We seek the strain along [001] under uniaxial stress at which the maximum atomic spin moment of MnAlGe (P4/nmm) comes to 1.951 μB, within 0.010 μB. Each run is a calculation with PBE in CP2K 2026.2. The structures used here come from an earlier relaxation with PBEsol. The available runs are limited to -3, -2, -1 and 0 %.

At 0 %, the calculation yields 2.034 μB.

With the first run at the edge of the range and its value too high, one side of the range is closed. The next run is at -1 %. Its value is 1.958 μB. The result falls within the tolerance around the target. The search is complete after two runs.